Finding the share of Mo replaced by Nb that gives MoS2 (P6_3/mmc) the wanted density

Our goal here: a density of 4.42 g/cm³ for MoS2 (P6_3/mmc), within 0.03 g/cm³, by choosing the right share of Mo replaced by Nb. All runs are done with r2SCAN+D3(BJ) in the unnamed code. You can pick from 0, 25, 50, 75 and 100 %, and no other settings are possible for the runs.

At 75 %, our first calculation gives 4.56 g/cm³. The value is above the target, but from a single run we cannot tell the direction. A second run at 50 % gives 4.70 g/cm³. The linear estimate from the last two runs is about 100 %. At 100 %, the nearest available setting, we get 4.43 g/cm³. This value is close enough to the target, and we stop after three runs.